# Screening crystals of space group P-4m2 by band gap

The aim is a crystal with a band gap of 2.00 eV, within 0.08 eV, chosen from 10 crystals of space group P-4m2. Candidates are calculated one by one with WC in FLEUR. Before these calculations, the structures had been relaxed with another method, namely HSE06. What I have to start with is the mean atomic mass of each candidate, listed below.

| candidate | mean atomic mass (u) |
|---|---|
| Zn2SeO | 56 |
| HgPbS2 | 118 |
| Ga3CuP2Se2 | 62 |
| Ga3CuP2Te2 | 74 |
| ZrSnO4 | 46 |
| MgCdS2 | 50 |
| MgCdTe2 | 98 |
| HgPbTe2 | 166 |
| Cd2SeO | 80 |
| Ga3CuP2S2 | 50 |

Among crystals of space group P-4m2, a higher mean atomic mass has mostly gone with a smaller band gap in earlier results, so I let that steer the search.

Starting with Ga3CuP2Se2, I get 0.33 eV. That is too low, so I turn to a crystal with a lower mean atomic mass: ZrSnO4, at 46 u. It gives 1.96 eV. The result lies within the tolerance of the target, which makes this the crystal I wanted.